### Finding the pressure at which ZrNbRu2Si2 (Pm) has the desired lattice parameter b

To find the pressure at which ZrNbRu2Si2 (Pm) has a lattice parameter b of 3.681 Å (within 0.002 Å), I ran PBEsol calculations in VASP. Runs are restricted to the following settings: 0, 2, 4, 6 and 8 GPa.

A first calculation at 8 GPa returns 3.669 Å. So far the value is too low. The next setting follows from the fact that pressure usually shortens the lattice parameters, which points to 4 GPa. Its result is 3.693 Å. The straight line through the two most recent points crosses the target at about 6.0 GPa. Running at 6 GPa, the nearest option, gives 3.681 Å. This is close enough to 3.681 Å, and the search ends after three runs.